For ScB2 (P6/mmm), the product of resistivity and mean free path should reach 10.47 ×10⁻¹⁶ Ω m², give or take 0.01 ×10⁻¹⁶ Ω m². The setting varied is the pressure, and each run uses r2SCAN in the unnamed code. Runs are available only at the following settings: 0, 1.5, 3 and 6 GPa.

The first calculation is done at 0 GPa and comes out at 10.53 ×10⁻¹⁶ Ω m². Since the first value, taken at one end of the available settings, was too high, the remaining candidates all lie on a single side. Next comes 3 GPa, and it gives 10.43 ×10⁻¹⁶ Ω m². A linear estimate based on the last two runs suggests 1.8 GPa. Since 1.5 GPa is the nearest setting available, that is where the next run goes. It gives 10.48 ×10⁻¹⁶ Ω m². The result lies within the tolerance, and the search is finished.